# Searching among crystals that contain germanium for a crystal with a chosen maximum atomic spin moment

Among 9 crystals that contain germanium, one with a maximum atomic spin moment of 3.80 μB within 0.07 μB is sought. The calculations use BLYP in SIESTA 5.4.2, one candidate at a time. As input, the calculations used structures previously relaxed with PBE. Listed here is density of states near the Fermi level for the candidates, as found in earlier calculations.

| candidate | structure | DOS within 0.2 eV of the Fermi level (states/eV per atom) |
|---|---|---|
| InCo4Ge | P-6m2 | 1.75 |
| Mn5NiGeSn | Amm2 | 0.86 |
| CoNiGe | P3m1 | 0.78 |
| Co2PdRuGe2 | P-6m2 | 1.22 |
| CoWGe | P-62m | 1.10 |
| Fe3Ge | Cu3Au type | 0.75 |
| CrGeTe2 | Pnnm | 0.25 |
| Mn3Ge | Cu3Au type | 1.16 |
| Fe5NiGeSn | Amm2 | 0.65 |

Guiding the choice is a rule from earlier results for crystals that contain germanium: as density of states near the Fermi level rises, maximum atomic spin moment mostly falls.

For the first candidate, Mn5NiGeSn, the maximum atomic spin moment comes out at 2.09 μB. Since the result is too low, CrGeTe2 is chosen next for its lower density of states near the Fermi level of 0.25 states/eV per atom, and it gives 3.82 μB. Being within the tolerance, this crystal concludes the search.